We look for the biaxial strain in the (001) plane at which the mean nearest-neighbour distance of BaNaCeAsO6 (F-43m) reaches 2.0762 Å, within 0.0030 Å, and answer this with PBEsol calculations in VASP 6.6.1. We restrict the search to -4.5, -3, -1.5 and 0 %, since the setup allows runs at these settings only.

Our first run uses 0 % and returns 2.0984 Å. The last run leaves the value too high. It is known that stretching a crystal usually moves its atoms apart. Accordingly, the next run takes -3 %, giving 2.0545 Å. The last two runs define a straight line that meets the target at roughly -1.5 %. We take -1.5 %, the nearest available setting, and obtain 2.0764 Å. The result matches 2.0762 Å within the tolerance, and the search stops after three runs.